## A search among sheets that contain tin for a chosen electron affinity

We looked for a crystal with an electron affinity of 4.80 eV, within 0.09 eV, among 12 sheets that contain tin. Each candidate was calculated in turn with LDA in VASP 6.6.1.

For each candidate, the mean nearest-neighbour distance was available from previous calculations, as the table shows.

| candidate | form | mean nearest-neighbour distance (Å) |
|---|---|---|
| PtSnSe2S2 | single layer | 2.4515 |
| SnBi2Te4 | single layer | 3.0612 |
| Sn8TeSe4S3 | single layer | 2.6530 |
| SnTe | single layer | 2.8838 |
| SnSe2 | 3 layers | 2.7017 |
| ZrSnO4 | single layer | 2.0846 |
| PtSnSeS3 | single layer | 2.4238 |
| SnSeS | 2 layers | 2.6149 |
| PtSnSe4 | single layer | 2.5262 |
| Sn8Te3Se4S | single layer | 2.7389 |
| HfSnS4 | single layer | 2.5238 |
| TiSn2S6 | single layer | 2.4764 |

Previous results had indicated that, among sheets that contain tin, a larger mean nearest-neighbour distance usually meant a smaller electron affinity, and candidates were chosen with this in view.

Starting with HfSnS4, the calculation gave 6.47 eV. As the value was above the target, SnTe was calculated next, having a larger mean nearest-neighbour distance, 2.8838 Å. It gave 3.61 eV. A straight line through the last two results put the target at a mean nearest-neighbour distance of about 2.7340 Å. Of the candidates left, Sn8Te3Se4S came nearest, at 2.7389 Å, and it gave 3.69 eV. This was too low, so a crystal with a smaller mean nearest-neighbour distance was taken next: PtSnSe4, whose mean nearest-neighbour distance was 2.5262 Å. It gave 4.86 eV. With this, the crystal in question had been found, and the search concluded.